InAg5Sn2 (Pmm2): reaching a set volume per atom by adjusting pressure

The question for InAg5Sn2 (Pmm2) is at which pressure its volume per atom reaches 18.83 Å³, within 0.04 Å³. I am answering it with SCAN calculations in VASP 6.6.1. I have set up calculations at 0, 1, 2 and 4 GPa only. Settings between these values are not possible.

My first calculation was at 0 GPa. The result is 19.73 Å³. The value so far was too high. Since pressure lowers the volume per atom, I moved to 2 GPa, on the side this points to, and obtained 19.22 Å³.

Drawing a straight line through the last two results, I estimate the target at roughly 3.5 GPa. I ran the closest available setting, 4 GPa, and got 18.84 Å³. With that, the target of 18.83 Å³ is met within the tolerance, after three runs in total.